This section looks for the strain along [11-20] under uniaxial stress at which the mean nearest-neighbour distance of Si8GeC (R3m) is 2.209 Å, within 0.001 Å. All runs use PBEsol in SIESTA. The accessible settings are limited to -4.5, -3, -1.5 and 0 %, and no intermediate values can be run.

Starting at 0 %, the result is 2.226 Å. It is known that stretching a crystal usually moves its atoms apart. With the current value too high, the search moves to -1.5 %, and the run returns 2.217 Å. A straight line through the last two runs reaches the target at about -2.8 %. The nearest available setting is -3 %, which gives 2.209 Å. This meets the target of 2.209 Å within the tolerance, and no further runs are needed after three runs.